Our target is a volume per atom of 28.251 Å³ for BaAlGe (P-6m2), within 0.040 Å³. We vary the biaxial strain in the (0001) plane and calculate each setting with PBEsol in SIESTA. We treat the settings as a discrete list: 0, +0.75, +1.5 and +2.25 %. A run at any value outside this list is not possible.

We start with 0 % and obtain 27.651 Å³.

The last value is too low, and stretching a crystal usually gives it more volume. So we step to +1.5 %, where the calculation returns 28.224 Å³. That value lies close enough to the target, 28.251 Å³, and we stop after two runs.